# Looking for the thickness of a film with (001) faces that gives Cu (fcc) the wanted mean nearest-neighbour distance

At which thickness of a film with (001) faces does the mean nearest-neighbour distance of Cu (fcc) come to 2.467 Å, give or take 0.002 Å? We answer this with PBEsol runs in GPAW. The available settings are limited to 3.6, 7.1, 10.7 and 14.3 Å, and the answer must be sought among these.

The first run, at 10.7 Å, gives 2.509 Å. Above target. A second run at 14.3 Å should show the direction. It gives 2.512 Å. Wrong way. A run at 7.1 Å, on the opposite side, gives 2.498 Å. The last step went the right way but not far enough, so we went on to 3.6 Å. It gives 2.468 Å. That is within the tolerance, so the search stops here after four runs.